This search looks for a crystal with a lattice parameter a of 4.49 Å, within 0.06 Å, among 15 crystals of space group R32. Each candidate is calculated separately with rev-vdW-DF2 as implemented in VASP.

The following table lists the mean atomic mass, already known, for each candidate.

```
candidate,mean atomic mass (u)
B3SbN2,30.4
Ta2NbN3,82.8
Ta2VN3,75.8
Ni3S2,48.0
Au5Sn,183.9
FeB2N3,19.9
B6SbN5,21.4
B3AsN2,22.6
B6AsN5,17.5
Ta2WN3,98.0
Zn3CS,48.0
B3PN2,15.2
AlBN2,16.5
Zn3SeC,57.4
InBN2,38.4
```

Earlier results show that for crystals of space group R32 the lattice parameter a is mostly larger when the mean atomic mass is higher. The choice of candidates follows this trend.

The first candidate is Ta2WN3, with a calculated lattice parameter a of 5.05 Å. As the result lies above the target, Ni3S2 is chosen next for its lower mean atomic mass of 48.0 u. It yields 5.70 Å. The value for Ni3S2 runs counter to the rule of thumb and moves away from the target. Factors other than the mean atomic mass evidently contribute, and further candidates are examined. Since the value exceeds the target, the search moves to a lower mean atomic mass and takes B3PN2 (15.2 u). Its result is 4.44 Å. This meets the target within the tolerance, and the crystal sought is thus identified.